The number of layers that brings MoSeS (R3m) to a chosen energy above the bulk

Which number of layers puts the energy above the bulk of MoSeS (R3m) at 0.62 J/m², allowing 0.01 J/m² either way? Runs with PBE+D3(BJ) in GPAW provide the answer. Runs were possible at a fixed set of values, namely 1, 2, 3 and 5 layers.

A first run at 1 layer returns 0.57 J/m². The first run sat at one end of the range of settings, and its result came out too low. That leaves settings on one side only. The next run, at 3 layers, gives 0.65 J/m². The runs at 1 layer and 3 layers bracket the target. A run at 2 layers, in between, gives 0.62 J/m². The value falls within the tolerance. With three runs, the search is complete.